Finding a target density of states near the Fermi level among crystals of space group P6/mmm

The task is to find a crystal with a density of states near the Fermi level of 0.950 states/eV per atom, within 0.010 states/eV per atom. There are 8 crystals of space group P6/mmm to choose from. We calculate them one by one with RPBE in GPAW 26.7.0. The structures used here come from an earlier relaxation with PBE.

The known values of the mean atomic mass are these:

```
candidate	mean atomic mass (u)
Zr	91.22
LaOs3Pb2	187.33
FeGe	64.24
Ta	180.95
Nb	92.91
Ti	47.87
LaFe3Sn2	90.64
LaRu3Pb2	142.75
```

Earlier results for crystals of space group P6/mmm show a pattern. Those with a higher mean atomic mass mostly have a higher density of states near the Fermi level. We use this to choose the next candidate.

We start with LaFe3Sn2. The result is 0.921 states/eV per atom.

The result is too low. A crystal with a higher mean atomic mass should help. We choose Zr, at 91.22 u, and get 0.956 states/eV per atom.

With this crystal the search is complete.